At which biaxial strain in the (11-20) plane does the mean nearest-neighbour distance of LiF (wurtzite) reach 1.868 Å, within 0.001 Å? We answer this with calculations using PBEsol in VASP. Runs can be done at -2, -1, 0, +1 and +2 %, and at no other setting.

Run 1 is at 0 % and gives 1.864 Å.

At this point the result is too low. It is known that stretching a crystal usually moves its atoms apart. Applying this, the next setting is +1 %, and the run gives 1.868 Å. This is within the tolerance, so the search ends.